Finding the biaxial strain in the (10-10) plane that gives ZrGe2SnO6 (R3m) a set volume per atom

At which biaxial strain in the (10-10) plane does ZrGe2SnO6 (R3m) reach a volume per atom of 14.12 Å³, within 0.02 Å³? PBEsol calculations in VASP 6.6.1 answer this. The available settings are -1, 0, +1 and +2 %, and no others.

The run at 0 % comes out at 13.97 Å³.

Stretching a crystal usually gives it more volume. With the value too low, the search moves to +1 %, which gives 14.12 Å³. This matches 14.12 Å³ within the tolerance. The search ends after two runs.